Among 11 crystals of space group P-31m, we search for one with a minimum optical phonon frequency of 64 cm⁻¹, within 4 cm⁻¹, calculating each candidate in turn with MACE-MPA-0 in MACE. The following table gives the known mean atomic mass of each candidate.

```
candidate    mean atomic mass (u)
LiAlPb2O6                    54.4
Zr10AlSnPb6                 127.8
Li2VF6                       19.9
LiInPb2O6                    63.2
Li2ZrF6                      24.3
Li2NbF6                      24.5
LiGaPb2O6                    58.7
V6PN2                        40.5
HfMo5N6                      61.9
AuPdSn2                     135.2
ScAl5Ag6O12                  42.5
```

In earlier results for crystals of space group P-31m, candidates whose mean atomic mass is higher mostly have a minimum optical phonon frequency that is lower. This guides which one the search tries.

We begin with Li2VF6, which gives 142 cm⁻¹. Since the value lies above the target, we choose LiInPb2O6 for its higher mean atomic mass, 63.2 u. Its result is 47 cm⁻¹. A linear estimate from the last two results points to a mean atomic mass near 55.5 u. The closest candidate left is LiAlPb2O6, at 54.4 u, which yields 26 cm⁻¹. Against expectation, LiAlPb2O6 takes the result further from the target. The mean atomic mass clearly does not settle everything, and the search goes on. Since the value lies below the target, we choose Li2ZrF6 for its lower mean atomic mass, 24.3 u. Its result is 155 cm⁻¹. A straight line through the last two results puts the target at a mean atomic mass of about 45.5 u. Of the remaining candidates, ScAl5Ag6O12 comes nearest with 42.5 u, and it gives 63 cm⁻¹. The result meets the target of 64 cm⁻¹, so this crystal is the answer.